The biaxial strain in the (001) plane is sought at which SiGe (zinc blende) has a density of 3.902 g/cm³, with a tolerance of 0.007 g/cm³. Calculations with PBEsol in VASP 6.6.1 decide the question. The set of permitted settings is restricted to -1.5, -0.75, 0, +0.75 and +1.5 %.

The search begins at 0 %, where the value obtained is 3.937 g/cm³.

Present result: too high. Relevant relation: stretching a crystal usually lowers its density. Next setting: +1.5 %. Result at +1.5 %: 3.866 g/cm³.

Assuming a straight line through the last two results, the target lies near +0.74 %. The run is made at the closest available setting, +0.75 %, and gives 3.901 g/cm³.

The value at +0.75 %, 3.901 g/cm³, satisfies the target of 3.902 g/cm³.